Screening of crystals that contain manganese for a chosen maximum atomic spin moment

Target: a maximum atomic spin moment of 3.31 μB, within 0.10 μB. Candidates: 12 crystals that contain manganese. Each is calculated in turn with PBE in GPAW 26.7.0 with local orbitals.

The density of states near the Fermi level of each candidate is known from earlier calculations. The values are listed below.

```
candidate  structure  DOS within 0.2 eV of the Fermi level (states/eV per atom)
Mn4AlGaP4       C2/m                                                       0.85
Mn3Sn       P6_3/mmc                                                       0.88
Mn4AlGaB4       C2/m                                                       0.55
MnMoP2         P-3m1                                                       0.54
MnIrBi2O6       P4mm                                                       0.36
Mn2As         P4/nmm                                                       0.53
MnFe6Co       P4/mmm                                                       0.87
MnCu2SnS4      I-42m                                                       0.13
MnCu5           P2/m                                                       0.45
Mn2BeSeS2       P3m1                                                       0.29
Mn3Zn2Tl      P4/mmm                                                       0.69
MnSi           P2_13                                                       0.62
```

Earlier results for crystals that contain manganese show a trend. Those with a higher density of states near the Fermi level mostly have a smaller maximum atomic spin moment. This guides the choice of candidates.

1. Run 1: Mn4AlGaP4. Result: 0.56 μB.
2. The value lies below the target. So the next candidate should have a lower density of states near the Fermi level. MnIrBi2O6 is chosen, at 0.36 states/eV per atom. Its result is 3.76 μB.
3. By a straight line through the last two points, the target needs a density of states near the Fermi level of about 0.43 states/eV per atom. Of the remaining crystals, MnCu5 is closest with 0.45 states/eV per atom. It yields 3.32 μB.

Its value meets the target of 3.31 μB within the tolerance. The search stops with this crystal.